# Target volume per atom for BaZrPI (R3m): search over biaxial strain in the (10-10) plane

For BaZrPI (R3m), the biaxial strain in the (10-10) plane giving a volume per atom of 27.31 Å³ within 0.05 Å³ is located by calculations with PET-OMAD-S in UPET 0.3.1. Calculations are available only at the following settings: -2.4, -1.6, -0.8 and 0 %.

Starting at 0 %, the calculation returns 27.71 Å³. It is known that stretching a crystal usually gives it more volume. As the value was too high, the search moved to -0.8 %, and the result was 27.41 Å³. The last change moved toward the target but fell short, so the next run is at -1.6 %, further in the same direction. It gives 27.15 Å³. Neither -1.6 % nor -0.8 % gives a result within the tolerance of the target value, although the target of 27.31 Å³ lies between their results and no setting lies between them. The best available result is 27.41 Å³, at -0.8 %. By linear interpolation, the target would be reached near -1.11 %.

Table of all runs, listed in the order in which they were carried out:

| strain (%) | volume per atom (Å³) |
|---|---|
| 0 | 27.71 |
| -0.8 | 27.41 |
| -1.6 | 27.15 |